In this part I wanted to find out at which pressure the c-axis phonon-limited resistivity at 300 K of Hf (hcp) reaches 24.45 μΩ cm, within 0.10 μΩ cm. To answer this I ran calculations with r2SCAN in the unnamed code. Runs were possible only at 0, 1, 2 and 4 GPa, so I had to choose from these values.

At 0 GPa, where I began, the value came out as 26.42 μΩ cm. The starting setting was already at the limit of the range, and the value was too high, so only one direction was left to search. The run with 2 GPa gave 25.35 μΩ cm. Using the last two runs for a linear estimate, I expected the target at roughly 3.7 GPa. At 4 GPa, the closest setting I had, the result was 24.46 μΩ cm. Because this result is within the tolerance of the target, I did not need any further runs.